The question addressed here is which strain along [100] under uniaxial stress brings the transverse strain of Si5Ge5SnC (Pm) to 0.3 %, to within 0.1 %, and it is answered by a series of PBEsol calculations with the unnamed plane-wave code. Runs are available at -2, -1, +1 and +2 % and at no other setting.

Starting at +1 %, we obtain -0.3 %. As the current result is too low and a crystal that is stretched in one direction usually shrinks across it, the search continues on the side this indicates, with -2 %. That run gives 0.5 %. From a straight line through the last two points, the target should lie at about -1.2 %. The closest setting that can be used is -1 %, which yields 0.2 %. With this value inside the tolerance, the search is complete after three runs.